Calculations with MACE-MPA-0 in MACE 0.3.16 are used to identify which of 9 crystals of space group I-4m2 that contain phosphorus reaches a Young's modulus of 60.4 GPa, within 3.0 GPa. The candidates are treated one at a time.

The table below lists the candidates together with their volume per atom, as obtained in earlier calculations.

```
candidate	volume per atom (Å³)
Al5SbAs2P2	23.270
In3Sb2P	32.637
YCoCuP2	14.451
Ga3AsP2	21.766
B8Sb4As3P	15.746
Al4GaAs3P2	22.318
In3SbP2	29.559
In5As4P	29.055
ErScP2O8	11.499
```

In crystals of space group I-4m2 that contain phosphorus, as earlier calculations show, a larger volume per atom mostly coincides with a lower Young's modulus. The search takes this tendency as its guide. The search starts with ErScP2O8, which gives 171.0 GPa. The result exceeds the target, and the search turns to a larger volume per atom. The choice is In3SbP2, at 29.559 Å³, which yields 59.5 GPa. This crystal fulfils the requirement, and no further candidates need to be examined.